Screening crystals of four elements for a target maximum zone-centre phonon frequency without LO shift

The question is which of 12 crystals of four elements has a maximum zone-centre phonon frequency without LO shift of 302.7 cm⁻¹, within 20.0 cm⁻¹. The maximum zone-centre phonon frequency without LO shift is calculated with SevenNet-0 in SevenNet, one candidate at a time. For each candidate, the volume per atom is known from earlier work. The table lists them.

\begin{tabular}{lr}
\hline
candidate & volume per atom (Å³) \\
\hline
BaZrTi2O7 (Imma) & 12.719 \\
LiPbBO4 (I-4) & 12.257 \\
Ti2Ta2NbIr5 (P4/mmm) & 15.796 \\
SrRu2PbO6 (P4/mmm) & 12.712 \\
RbNaMgF4 (P4/mmm) & 17.595 \\
Ti2V2WMo (C2/m) & 16.142 \\
Ti3Co3SiGe2 (P-6) & 13.553 \\
Co2Pt2Si3Ge (Pm) & 13.883 \\
Zr2HfTiSi8 (Cm) & 16.174 \\
BaIn2AuGe (I4mm) & 27.038 \\
Ga3InSbAs3 (Amm2) & 26.730 \\
NiPd2RuGe2 (P4/nmm) & 14.573 \\
\hline
\end{tabular}

Earlier results for crystals of four elements show that those with a larger volume per atom mostly have a lower maximum zone-centre phonon frequency without LO shift. That is a useful guide when choosing the next candidate.

First up is Ti2V2WMo, with a maximum zone-centre phonon frequency without LO shift of 204.8 cm⁻¹. Too low. A smaller volume per atom should help, so Ti3Co3SiGe2 is next, with a volume per atom of 13.553 Å³, and it gives 353.8 cm⁻¹. A straight line through the last two results puts the target at a volume per atom of about 14.441 Å³. Of the remaining candidates, NiPd2RuGe2 comes nearest (14.573 Å³), and it gives 306.2 cm⁻¹. So this crystal is the one, found after three runs.